How the thickness of a film with (11-20) faces controls the mean nearest-neighbour distance of WMoC2 (P-6m2)

Calculations with PBEsol in GPAW are used to find a thickness of a film with (11-20) faces for WMoC2 (P-6m2). At that setting, the mean nearest-neighbour distance should equal 2.084 Å within 0.002 Å. Calculations are available only at the following settings: 4.3, 5.8, 7.2 and 8.7 Å.

A first calculation at 8.7 Å yields 2.118 Å.
The value from the first run is too high. That run used the outermost setting, so nothing lies further in that direction. We therefore turn to 7.2 Å, and obtain 2.107 Å.
This moved toward the target but stopped short. A run further along, at 5.8 Å, gives 2.083 Å.
The result is close enough to 2.084 Å. The search is complete after three runs.